A search over pressure for the wanted lattice parameter c of HfWO5 (Pmn2_1)

Here is the question. At which pressure does the lattice parameter c of HfWO5 (Pmn2_1) reach 13.2322 Å, within 0.0100 Å? We answer it with PBE calculations in VASP 6.6.1. Nothing between the listed points is computed. The available settings are 0, 2.5, 5 and 10 GPa.

Start with 10 GPa. The value comes out at 13.1134 Å.

Right now we are too low. From physics, pressure usually shortens the lattice parameters. So the next run should use 5 GPa. That run gives 13.2299 Å. This is close enough to 13.2322 Å. We are done, after two runs.